Target: volume per atom of La2TiZnO6 (R-3) equal to 11.97 Å³ within 0.02 Å³, varying biaxial strain in the (0001) plane. Method PBEsol, code VASP. The setting can only take the values -3, -2, -1 and 0 %.

At -3 % the result is 11.70 Å³.
Current result: too low. Stretching a crystal usually gives it more volume, so the correction points one way, and -1 % is the next run. It gives 11.96 Å³.
The target was 11.97 Å³, and this result is within the tolerance, which ends the search.